Finding the biaxial strain in the (001) plane that gives HfTa2NbC4 (Cm) the wanted density

For HfTa2NbC4 (Cm), we search for the biaxial strain in the (001) plane that gives a density of 13.00 g/cm³, with a tolerance of 0.02 g/cm³. The calculations use PBEsol in VASP. Runs can only be done at the following settings: -2.25, -1.5, -0.75 and 0 %.

We start at 0 % and get 12.58 g/cm³.

The result so far is too low. Since stretching a crystal usually lowers its density, the next run uses -0.75 %, which gives 12.72 g/cm³.

Drawing a straight line through the last two results, the target lies near -2.25 %. The nearest available setting, -2.25 %, gives 13.00 g/cm³.

That is close enough to 13.00 g/cm³, and the search ends after three runs.